The aim is to identify which of 12 crystals of space group P6_3/mmc has a formation energy of -0.367 eV/atom within 0.050 eV/atom. Candidates are calculated one after another with r2SCAN+D3(BJ) in the unnamed code. Below, each candidate is listed with its mean nearest-neighbour distance from earlier calculations.

```
candidate  mean nearest-neighbour distance (Å)
MgMoN2                                  2.1183
MoN                                     2.1493
HfAl2                                   2.7285
Ti3AlN2                                 2.1929
Ti3InN2                                 2.2203
MoS2                                    2.4004
NaTaO2                                  2.1814
Ti2In                                   2.7513
Ti2Al                                   2.6511
TaS2                                    2.4658
Ti2Sn                                   2.7391
LaTe2                                   3.2112
```

Earlier results for crystals of space group P6_3/mmc show that those with a larger mean nearest-neighbour distance mostly have a higher formation energy. This is used to guide the choice of candidates.

As the first candidate, Ti3InN2 is calculated, and its formation energy comes out as -1.506 eV/atom. A larger mean nearest-neighbour distance is sought in the next candidate because the last result lies below the target. This leads to Ti2In, with 2.7513 Å, which gives -0.204 eV/atom. Drawing a straight line through the last two points, the target should sit near a mean nearest-neighbour distance of 2.6848 Å. Ti2Al is nearest among those left, with 2.6511 Å, and comes out at -0.356 eV/atom. The search is complete after three runs: Ti2Al gives -0.356 eV/atom, which meets the target of -0.367 eV/atom.